Which of the 8 crystals that contain calcium reaches a band gap of 3.51 eV, within 0.10 eV? We answer this by calculating candidates one at a time with HSE06@PBE in GPAW 26.7.0. The crystal structures were relaxed beforehand with PBEsol, a different method from the one used for these values. To guide the choice, the table gives the mean atomic mass of every candidate, which we already have.

```
candidate  structure  mean atomic mass (u)
Ca2HfSnO6       Pmm2                    47
CaMg2BiAs       P3m1                    75
SrCaO2        P4/mmm                    40
Ca2As2O7        C2/m                    31
Ca2AsBr         R-3m                    59
Ca3PbO4         C2/m                    49
CaF2        fluorite                    26
Ca2OsH6        Fm-3m                    31
```

Within crystals that contain calcium, earlier results link a higher mean atomic mass to a smaller band gap in most cases. This relation shapes the choice of candidates. A first run for SrCaO2 yields 5.21 eV. The result is above the target, which points to a crystal with a higher mean atomic mass. Next is Ca3PbO4 (49 u), giving 3.53 eV. This crystal is the one we were looking for, so the search stops here.